Which biaxial strain in the (001) plane gives MgZnSe2 (P-4m2) a volume per atom of 25.20 Å³, within 0.02 Å³, is the question here, and calculations with WC in SIESTA settle it. We restrict the runs to 0, +0.75, +1.5 and +2.25 %, and no intermediate settings are computed.

We begin at 0 % and obtain 24.96 Å³. The current result is too low, and stretching a crystal usually gives it more volume. The next run therefore uses +0.75 % and yields 25.09 Å³.

The linear estimate from the last two runs points to about +1.38 %. We run the nearest available setting, +1.5 %, and obtain 25.21 Å³. This meets the target of 25.20 Å³ within the tolerance, so no further runs are needed.